### Selecting among crystals that contain barium by volume per atom

This section records a search among 9 crystals that contain barium for one with a volume per atom of 15.1 Å³, with a tolerance of 0.1 Å³. Candidates are calculated one after another with SevenNet-l3i5 using SevenNet. The search is guided by the mean atomic mass, known for all candidates and given below.

```
candidate	mean atomic mass (u)
BaAl4PbTe8 (P422)	105
BaSrTiSnO6 (P4mm)	49
Ba2TiMoO6 (P4/mmm)	51
Ba2HfNbO6 (P4/mmm)	64
BaZrO3 (Imma)	55
BaSr2Zr2Nb2O12 (R3m)	46
Ba2TaFeO6 (P4/mmm)	61
BaSc2HfO6 (R32)	50
BaZr2SnO6 (Pmm2)	53
```

For crystals that contain barium, previous results indicate that the mean atomic mass and the volume per atom tend to rise together, a higher mean atomic mass mostly accompanying a larger volume per atom. The next candidate is chosen with this in mind.

For Ba2TaFeO6, the first candidate, the volume per atom comes out at 13.9 Å³. That falls short, so the next candidate is Ba2HfNbO6, with a higher mean atomic mass of 64 u. The calculation gives 14.6 Å³. Too low, so the search moves to a higher mean atomic mass. BaAl4PbTe8, at 105 u, yields 34.8 Å³. The search was closed after three runs without a match. On the results so far and the rule guiding the search, the crystal sought should have a mean atomic mass between 64 u and 105 u, yet none of the untried candidates falls within that interval. The closest value found was that of Ba2HfNbO6, at 14.6 Å³.